We sought, among 13 crystals of space group Cm, a crystal with a minimum direct gap of 3.29 eV, within 0.10 eV. The minimum direct gap was calculated for one candidate at a time with LDA in SIESTA. The atomic positions and cell parameters used were those obtained from a previous PBEsol relaxation.

The candidates and their known mean atomic mass are as follows.

```
candidate   mean atomic mass (u)
Al2GaBAs4                   54.3
Al2GaBN4                    23.8
Zn2Al3GaO8                  29.2
MgZn6CdO8                   41.1
YSc3InN5                    40.9
ScAl3Ga2N6                  29.1
YSc2Ga3N6                   39.3
NbVO5                       32.0
Al2GaBP4                    32.3
Al2SiGeO7                   24.2
GaAlN2                      31.2
YSc3GaN5                    36.4
Mn2CuBiSe4                  87.3
```

Among crystals of space group Cm, a higher mean atomic mass has in earlier results mostly gone with a smaller minimum direct gap. The selection of candidates was guided accordingly.

1. We began with Al2GaBP4, obtaining a minimum direct gap of 0.66 eV.
2. The value lies below the target. The next candidate, Al2GaBN4, has a lower mean atomic mass of 23.8 u and yields 3.61 eV.
3. Joining the last two points by a straight line suggests a mean atomic mass of roughly 24.7 u. We therefore calculated Al2SiGeO7 (24.2 u), the closest of those left, obtaining 3.53 eV.
4. Being above the target, this result points to a higher mean atomic mass. Zn2Al3GaO8, with 29.2 u, was therefore calculated next and gives 2.48 eV.
5. A straight line through the last two results puts the target at a mean atomic mass of about 25.3 u. Of the remaining candidates, ScAl3Ga2N6 comes closest (29.1 u), and it gives 3.31 eV.

The search thus ends with this crystal, whose value agrees with the target of 3.29 eV within the tolerance.